# Biaxial strain in the (001) plane and the volume per atom of TaAgO3 (cubic perovskite)

The task is to find the biaxial strain in the (001) plane at which TaAgO3 (cubic perovskite) has a volume per atom of 13.24 Å³, within 0.05 Å³. The runs use PBEsol in VASP 6.6.1. The calculations can be done at 0, +1.5, +3 and +4.5 % and at no other setting.

The first run is at 0 %. It gives 12.37 Å³. Because stretching a crystal usually gives it more volume and the current value is too low, the next setting to try is +1.5 %. This yields 12.66 Å³. From the last two runs, a straight line puts the target at about +4.5 %. At +4.5 % the value is 13.27 Å³. The target was 13.24 Å³. This result is within the tolerance, so the search ends.